## Searching over the biaxial strain in the (010) plane for a target minimum direct gap in Y3BiSe2O4 (Amm2)

The task is to find the biaxial strain in the (010) plane at which Y3BiSe2O4 (Amm2) has a minimum direct gap of 1.909 eV, within 0.005 eV. The calculations are carried out with LDA in CP2K. Calculations are possible at -1, -0.5, 0, +0.5 and +1 %, but not at any setting in between.

The first calculation is made at 0 % and gives 1.990 eV.

The value is too high. A second run, at +0.5 %, is needed to see which direction helps, and it gives 1.949 eV.

A linear estimate from the last two runs puts the target at about +0.99 %. The nearest setting we can use is +1 %, giving 1.908 eV.

This result is close enough to the target, so no further runs are needed.